Which of these 8 crystals that contain ruthenium has a net spin moment per atom of 0.21 μB, within 0.02 μB? I calculated the net spin moment per atom with PBE in VASP, one candidate at a time. For each candidate, the density of states near the Fermi level from earlier calculations is as follows.

```
candidate                  DOS within 0.2 eV of the Fermi level (states/eV per atom)
TiAlRu (I4mm)                                                                  0.856
CoNiPdRu (Pmmm)                                                                1.309
Al2CoNiRu (I4mm)                                                               0.746
Al2CuPtRu2 (P4mm)                                                              0.589
Ca2TaRuO6 (I4/m)                                                               0.396
SrRuS3 (cubic perovskite)                                                      0.695
CoNiRu (P3m1)                                                                  1.462
HfRuSn2O6 (C2/m)                                                               0.353
```

In earlier results for crystals that contain ruthenium, the net spin moment per atom is mostly larger when the density of states near the Fermi level is higher. This trend guides the choice. The first candidate is CoNiPdRu, and its net spin moment per atom comes out as 1.05 μB. That is too high, so next is a crystal with a lower density of states near the Fermi level: HfRuSn2O6, with 0.353 states/eV per atom. It gives 0.20 μB. Done: HfRuSn2O6 gives 0.20 μB, which is within tolerance, after two runs in total.